The task is to determine the share of Ga replaced by Al that brings the transverse speed of sound of GaP (zinc blende) to 4.41 km/s, allowing a deviation of 0.04 km/s. Each run is a PBEsol calculation in VASP. Consider only 0, 25, 50, 75 and 100 %, since runs at any other setting are not possible here.

A first calculation at 75 % gives 4.12 km/s. The result falls short of the target. With only one run the direction is unknown, so we calculate at 25 % as well and obtain 3.71 km/s. We reverse direction and calculate at 100 %, obtaining 4.42 km/s. This meets the target of 4.41 km/s within the tolerance. The search ends after three runs.